**Finding the share of N replaced by S at which VN (NiAs type) has a desired lattice parameter a**

This study addressed the share of N replaced by S required for a lattice parameter a of 2.84 Å in VN (NiAs type), within 0.01 Å. The lattice parameter a was calculated with r2SCAN using VASP. Only the settings 0, 5.56, 12.5 and 25 % were available for the calculations.

We started at 12.5 % and obtained 2.82 Å. As the value lay below the target and its dependence on the setting was not yet known, a second point at 25 % was calculated. It gave 2.84 Å. This met the target of 2.84 Å within the tolerance, completing the search after two runs.